The aim is to determine at which strain along [110] under uniaxial stress the transverse strain of Pb2Sb2O7 (Fd-3m) reaches 0.565 %, within 0.050 %. This is addressed with calculations at the PBE level in VASP. Calculations are available only at -2, -1, +1 and +2 %.

The search begins at +1 %, where the result is -0.204 %. A crystal that is stretched in one direction usually shrinks across it, as is known. As the value so far is too low, the search continues with -2 %, which produces 0.536 %. This satisfies the tolerance. The search therefore ends, having required two runs in total.